We sought the biaxial strain in the (001) plane at which the volume per atom of InPTe2S2 (C2) reaches 28.8 Å³ within 0.1 Å³, using PBE+D3(BJ) calculations in GPAW 26.7.0. Calculations are available only at the following settings: -3, -2, -1 and 0 %.

The first run, at 0 %, gives 29.1 Å³. It is known that stretching a crystal usually gives it more volume. As the value so far was too high, the search moved to -2 %, where the result was 28.5 Å³. Drawing a straight line through the two most recent runs gives an estimate of about -1.0 %. The nearest setting available is -1 %, which yields 28.8 Å³. The tolerance is thus satisfied, and the search terminates after three runs.